# Product of resistivity and mean free path of Sn (I4_1/amd) as a function of pressure

For Sn (I4_1/amd), the pressure is adjusted until the calculated product of resistivity and mean free path lies within 0.030 ×10⁻¹⁶ Ω m² of 8.161 ×10⁻¹⁶ Ω m². All runs use PBEsol in VASP. Runs can be performed at 0, 2, 4, 6 and 8 GPa, and at no other setting.

A first calculation at 4 GPa returns 7.980 ×10⁻¹⁶ Ω m². This is too low. A single run does not show the direction of change, so a second run is made at 8 GPa, giving 7.792 ×10⁻¹⁶ Ω m².

A straight line through the two most recent runs puts the target at roughly 0.1 GPa. The next run uses 0 GPa, the closest possible setting, and yields 8.214 ×10⁻¹⁶ Ω m². The target lies between the results at 0 GPa and 4 GPa, so the next run is at 2 GPa, between the two. It gives 8.068 ×10⁻¹⁶ Ω m². Settings 0 GPa and 2 GPa are adjacent, and the target 8.161 ×10⁻¹⁶ Ω m² falls between their results. Neither lies within the tolerance. Closest setting: 0 GPa, with 8.214 ×10⁻¹⁶ Ω m². Estimated setting for the target, by linear interpolation: about 0.7 GPa.

All runs described above are listed below in the order in which they were made.

| pressure (GPa) | resistivity × mean free path (×10⁻¹⁶ Ω m²) |
|---|---|
| 4 | 7.980 |
| 8 | 7.792 |
| 0 | 8.214 |
| 2 | 8.068 |